The task is to pick, from 9 crystals that contain aluminium, a crystal whose band gap is 2.753 eV, give or take 0.100 eV. Each candidate is calculated in turn with vdW-DF-cx, using SIESTA 5.4.2. Here are the candidates together with their volumes per atom, taken from earlier calculations.

```
candidate    structure  volume per atom (Å³)
LaAl2BiO6     P4_2/mcm                10.890
AlAgO2          P4/mmm                12.168
AlInO3            R-3c                10.115
Al2RhRu         P4/mmm                13.368
AlGa2N3           P3m1                11.307
Al2InNi           P2/m                16.595
Al3Cu3Ir2         C2/m                13.132
LaSc2AlO6           R3                11.486
AlAs       zinc blende                23.466
```

Earlier results for crystals that contain aluminium show that those with a larger volume per atom mostly have a smaller band gap. We can use this to guide our choice among the candidates.

1. We start with Al3Cu3Ir2, whose band gap comes out as 0.000 eV.
2. Too low. So the next pick has a smaller volume per atom. LaAl2BiO6, with 10.890 Å³, gives 2.806 eV.

LaAl2BiO6 meets the target with 2.806 eV. The search took two runs.